Biaxial strain in the (001) plane required for a target minimum direct gap in SiGeO4 (P-42_1m)

This section finds, by PBEsol calculations in VASP 6.6.1, the biaxial strain in the (001) plane at which the minimum direct gap of SiGeO4 (P-42_1m) comes within 0.020 eV of 3.123 eV. Calculations are available only at -1.2, 0, +1.2 and +2.4 %.

The first run, at +2.4 %, gives 2.723 eV. Run 1 was placed at a boundary setting and returned a value below the target. All remaining candidates lie on one side of it. The next run, at 0 %, returned 2.964 eV. The straight line through the previous two results meets the target at roughly -1.6 %, so the next run is at -1.2 %, the closest setting available. It gives 3.114 eV. The deviation from the target 3.123 eV is within the tolerance, so the search stops here.